Runs with GFN1-xTB in tblite determine at which biaxial strain in the (0001) plane the volume per atom of WS2 (P6_3/mmc) equals 16.761 Å³, within 0.060 Å³. The available runs cover -2, -1, 0, +1 and +2 % and no other settings.

We start at 0 % and obtain 17.075 Å³. The current result is too high, and stretching a crystal usually gives it more volume. The next run therefore uses −2 % and yields 16.514 Å³. A straight line through the two latest results meets the target near −1.1 %, so the next run uses −1 % and returns 16.797 Å³. This lies within the tolerance of the target, so the search ends here.